Finding a crystal with a set shear modulus among crystals of space group P4/mmm that contain gallium

This brief looks among 12 crystals of space group P4/mmm that contain gallium for one with a shear modulus of 49 GPa, with a tolerance of 2 GPa. Runs use PBEsol in the unnamed plane-wave code, one candidate at a time. The table below lists the mean nearest-neighbour distance of every candidate, taken from earlier calculations.

| candidate | mean nearest-neighbour distance (Å) |
|---|---|
| Ti2GaMo | 2.70 |
| Sc2ZnGa | 2.86 |
| Ga2Ru | 2.53 |
| TiGa | 2.77 |
| LaYGa2O6 | 2.06 |
| YGaN2 | 2.30 |
| Sc2GaN3 | 2.17 |
| Ta3GaRu2 | 2.73 |
| GaRh5P | 2.45 |
| GaNi5As | 2.36 |
| NbGaCo2 | 2.50 |
| Ti2GaCu | 2.68 |

Earlier results for crystals of space group P4/mmm that contain gallium show that those with a larger mean nearest-neighbour distance mostly have a lower shear modulus. I use this to guide the choice. The search begins with TiGa, with a shear modulus of 76 GPa. Above the target, so the next candidate should have a larger mean nearest-neighbour distance. Sc2ZnGa, at 2.86 Å, gives 48 GPa. This crystal fits the requirement. Search complete.